This section looks for a crystal among 11 crystals that contain strontium whose Debye temperature is 323.48 K, within 10.00 K. Candidates are calculated one after another with PBE in Quantum ESPRESSO 7.5. The table below lists the mean nearest-neighbour distance of each candidate, taken from earlier calculations.

| candidate | structure | mean nearest-neighbour distance (Å) |
|---|---|---|
| BaSr3F8 | Pm-3m | 2.5674 |
| BaSr3Cl4F4 | I4mm | 2.7378 |
| BaSrZrTiO6 | F-43m | 2.1765 |
| CsSrCl3 | Cmcm | 3.0243 |
| SrO | rock salt | 2.5934 |
| Sr2Si | antifluorite | 3.3058 |
| SrNbO3 | cubic perovskite | 2.1995 |
| Sr3SnO | Pm-3m | 2.8005 |
| SrHf2PbO6 | P4/mmm | 2.2458 |
| SrCa2SbN | P4/mmm | 2.6808 |
| SrMoGeO6 | P312 | 1.9933 |

Within crystals that contain strontium, earlier results point to a lower Debye temperature for those with a larger mean nearest-neighbour distance, in most cases. This serves as a guide in the search.

1. The search begins with CsSrCl3, which gives 158.97 K.
2. With the result too low, BaSr3F8 follows, having a smaller mean nearest-neighbour distance of 2.5674 Å. It gives 330.35 K.

The search ends here, since this crystal meets the target of 323.48 K.